Among 9 crystals with the zinc-blende structure, I searched for an estimated Vickers hardness of 57.4 GPa within 0.3 GPa, running PBE in Quantum ESPRESSO for one candidate at a time.

Known volumes per atom from earlier calculations, per candidate:

```
candidate  volume per atom (Å³)
GaP                      20.883
BSb                      18.316
SiGe                     21.920
SnC                      16.525
AlSb                     30.103
BN                        5.951
AlP                      20.858
GaAs                     23.704
InN                      16.135
```

In crystals with the zinc-blende structure, the volume per atom and estimated Vickers hardness have mostly moved in opposite directions in earlier results: a larger volume per atom, a lower estimated Vickers hardness. That is used to pick the next candidate.

AlSb first: 4.4 GPa. Below target, so the next candidate has a smaller volume per atom: BN at 5.951 Å³. It gives 57.6 GPa. That is close enough to 57.4 GPa to be within the tolerance, so this crystal is the one sought.